## The strain normal to the plane of HfTi3O8 (Pm) as a function of biaxial strain in the (001) plane

For HfTi3O8 (Pm), we seek the biaxial strain in the (001) plane at which the strain normal to the plane comes to −2.596 % within 0.200 %, using PET-OMAD-S calculations in UPET 0.3.1. Calculations are available only at -2, -1, +1 and +2 %, so the answer must be chosen from these settings.

In the first run, at −1 %, the value obtained is 1.188 %. It is known that a crystal that is stretched in a plane usually gets thinner across it. The present value is too high, so the search moves to +1 % and obtains −1.182 %. A linear estimate places the target at about +2.2 %. At +2 %, the nearest available setting, the result is −2.560 %. The result is within the tolerance, which ends the search after three runs.